**Which biaxial strain in the (010) plane yields the wanted density for AgAuS2 (C2/m)**

Runs with rev-vdW-DF2 in VASP search for the biaxial strain in the (010) plane that brings the density of AgAuS2 (C2/m) to 7.462 g/cm³, within 0.010 g/cm³. The available settings are 0, +0.75, +1.5 and +2.25 %, and nothing in between can be run.

A first calculation at +1.5 % returns 7.377 g/cm³. So far the result is too low, and stretching a crystal usually lowers its density. That points to +0.75 %, which gives 7.461 g/cm³. This lies within the tolerance. Done in two runs.